The aim was to find the biaxial strain in the (0001) plane that brings the mean nearest-neighbour distance of AlBSb2 (R3m) to 2.414 Å, within a tolerance of 0.001 Å, on the basis of PBE calculations carried out in the unnamed plane-wave code. Runs can be carried out only at -1, -0.5, 0, +0.5 and +1 %, with no intermediate settings.

Starting at +0.5 %, we obtain 2.410 Å. With the current value too low, the choice of the next setting follows from the fact that stretching a crystal usually moves its atoms apart. Accordingly, +1 % is calculated next and yields 2.414 Å. Since this is within the tolerance, the search is complete after two runs.